For In5SbP4 (I-4m2), we search for the strain along [001] under uniaxial stress that brings the uniaxial stress to -0.350 GPa, within 0.060 GPa. Each run uses GFN1-xTB in tblite 0.8.0. The available runs use -1.5, -0.75, +0.75 and +1.5 %, and nothing lies in between.

The search begins at +0.75 %, which gives 0.320 GPa. The current result is too high. Since more stretching needs more tensile stress, the next run moves to -0.75 %, which gives -0.315 GPa. The result falls within the tolerance, which completes the search.